## Searching over the biaxial strain in the (010) plane for a wanted mean nearest-neighbour distance in CoNiSiGe (Pmm2)

The question is at what biaxial strain in the (010) plane the mean nearest-neighbour distance of CoNiSiGe (Pmm2) equals 2.367 Å, give or take 0.001 Å. Each run is an AM05 calculation in VASP 6.6.1. The choice is limited to -2.4, -1.2, 0, +1.2 and +2.4 %. Settings in between can't be run.

We start at 0 % and get 2.352 Å. The value so far is too low. Since stretching a crystal usually moves its atoms apart, the next setting to try is +1.2 %. It gives 2.367 Å. That matches 2.367 Å within the tolerance, so no more runs are needed.